### Screening crystals of space group I-4m2 for a target band gap

The task is to find, among 12 crystals of space group I-4m2, a crystal whose band gap is 1.44 eV within 0.10 eV. Each candidate is calculated in turn with PBE, using VASP 6.6.1.

Earlier calculations have provided the volume per atom for every candidate. These are collected in the following table.

\begin{tabular}{lr}
\hline
candidate & volume per atom (Å³) \\
\hline
ZrHfTi2O8 & 12.5 \\
HfVO4 & 12.6 \\
In5Sb3P2 & 32.2 \\
In2CuAsS2 & 24.3 \\
LuNbGe2O8 & 12.1 \\
LaTaSi2O8 & 12.1 \\
Be5TeS4 & 16.0 \\
Si4GeC5 & 10.8 \\
RbFeNiAs2 & 21.1 \\
ZrHf2SiO8 & 12.3 \\
ZrSi6C7 & 11.3 \\
CdHg4S5 & 26.8 \\
\hline
\end{tabular}

Previous results for crystals of space group I-4m2 suggest that a larger volume per atom generally accompanies a smaller band gap. The choice of candidate is guided by this.

The first candidate is In5Sb3P2, whose band gap comes out at 0.00 eV.

Too low, so a smaller volume per atom is wanted. We take In2CuAsS2 (24.3 Å³), which yields 0.00 eV.

The target has not been reached, and so the next choice is Be5TeS4, with a smaller volume per atom (16.0 Å³). This gives 1.51 eV.

So this is the crystal we were seeking, and no further candidates need be examined.